Search among films with (010) faces for a prescribed ionisation energy

Target: an ionisation energy of 7.23 eV within 0.09 eV, among 11 films with (010) faces. Each candidate was calculated individually with PBE0@PBE using GPAW 26.7.0. The calculations used crystal structures that had been relaxed with LDA.

The band gap of each candidate, taken from earlier calculations, is listed below.

| candidate | crystal structure | film | band gap (eV) |
|---|---|---|---|
| MgZn2TeS2(010) | – | 12 Å, Te at the surface | 2.8 |
| Al3Sb2As(010) | Imm2 | 12.7 Å | 1.8 |
| ZnCdHgS3(010) | Imm2 | 5.9 Å | 3.1 |
| SrLiSb(010) | Pnma | 9.5 Å | 2.3 |
| MgZn2S3(010) | – | 12 Å, S at the surface | 4.6 |
| SnSiO4(010) | Cmmm | 9.6 Å | 4.0 |
| Li2TaNbN4(010) | C2/m | 7.6 Å | 2.4 |
| ZrHfO4(010) | Pmmn | 3.5 Å | 6.2 |
| ZrO2(010) | P2_1/c | 5.2 Å | 4.3 |
| Al3GaSbAs3(010) | Cm | 4.1 Å | 3.0 |
| Ta2O5(010) | Cmmm | 19.4 Å | 3.5 |

Earlier results for films with (010) faces show that those with a larger band gap mostly have a higher ionisation energy. This trend guided the choice of candidates.

1. First, ZnCdHgS3(010) was calculated. The result is 6.64 eV.
2. The value lies below the target. Ta2O5(010), whose band gap is larger at 3.5 eV, was calculated next and gives 7.18 eV.

This crystal is the one sought, and the search ends after two runs.